Among 9 crystals that contain chlorine, a crystal with a density of 3.488 g/cm³, within 0.050 g/cm³, is sought. The candidates are calculated individually with PBE in VASP.

The candidates and their mean atomic mass, which is already known, are given below.

```
candidate  structure  mean atomic mass (u)
SrCl2       fluorite                 52.84
NiCl        P6_3/mmc                 47.07
Si5Cl         P4/mmm                 29.31
LiCl        wurtzite                 21.20
Hf3B2Cl4        Immm                 77.65
Sn3Cl       P6_3/mmc                 97.89
Rb2ClF          R-3m                 56.35
VPdCl4        P4/mmm                 49.86
ZnCl3          Fm-3m                 42.93
```

The selection is guided by a trend seen in earlier results for crystals that contain chlorine: those with a higher mean atomic mass tend to have a higher density.

The first result, for SrCl2, is 3.006 g/cm³.

Since the value falls short of the target, the next candidate has a higher mean atomic mass. This is Rb2ClF (56.35 u), which yields 3.119 g/cm³.

The last value being too low, Hf3B2Cl4 follows, with a higher mean atomic mass of 77.65 u. It returns 3.458 g/cm³.

This crystal therefore meets the requirement, and the search concludes after three runs.